I want to find which of the 13 crystals of space group C2 reaches an effective electron mass of 2.818 mₑ, within 0.070 mₑ. To answer this I calculate one candidate at a time with r2SCAN in VASP 6.6.1.

For each candidate, the minimum direct gap is known from earlier calculations:

```
candidate     minimum direct gap (eV)
ScAl2In3N6                      2.534
AlGa3Ag4Te8                     0.875
SiS2                            2.840
Si2SnO6                         4.269
MgCu2GeSe2S2                    0.803
Mg6TeS5                         3.190
Si3Sn3N8                        1.908
Hf3Ge3N8                        2.224
Sc2In2P3F3                      0.865
Sc2In2As3F3                     0.593
Sc2In2N3F3                      2.384
La2TaNbO8                       4.454
Y3Ta2Al3O14                     4.018
```

My choice follows a trend from earlier results for crystals of space group C2: a larger minimum direct gap mostly means a larger effective electron mass. For Hf3Ge3N8, the first candidate, I get 0.695 mₑ. Since the result is below the target, I picked a crystal with a larger minimum direct gap: La2TaNbO8, at 4.454 eV. It gives 2.834 mₑ. This is the crystal I was looking for, so the search ends here.